The question is which of 12 crystals of space group I-4m2 has a maximum zone-centre phonon frequency without LO shift of 346.5 cm⁻¹, to within 30.0 cm⁻¹. Candidates are calculated one after the other with SevenNet-l3i5 in SevenNet. Earlier calculations give the mean nearest-neighbour distance of each candidate. The values are listed below.

```
candidate,mean nearest-neighbour distance (Å)
AlCoCuIr,2.58
In3As2P,2.64
WMoGe,2.60
CdHg4Te5,2.88
Al2GaSbAs2,2.54
YNbO4,2.04
ZrSi2SnO8,1.73
ScVSi2O8,1.71
ScGeSbS4,2.62
HfSi2SnO8,1.72
TiSi2SnO8,1.71
Si3GeSn2,2.54
```

Earlier results for crystals of space group I-4m2 show that the mean nearest-neighbour distance and the maximum zone-centre phonon frequency without LO shift mostly move in opposite directions. This trend guides the choice of candidates.

The first candidate is ZrSi2SnO8. Its maximum zone-centre phonon frequency without LO shift comes out as 968.8 cm⁻¹. This result is too high. A crystal with a larger mean nearest-neighbour distance is taken next. This is Al2GaSbAs2, with a mean nearest-neighbour distance of 2.54 Å, and it gives 351.3 cm⁻¹. This crystal meets the target of 346.5 cm⁻¹ within the tolerance. Two runs were needed in total.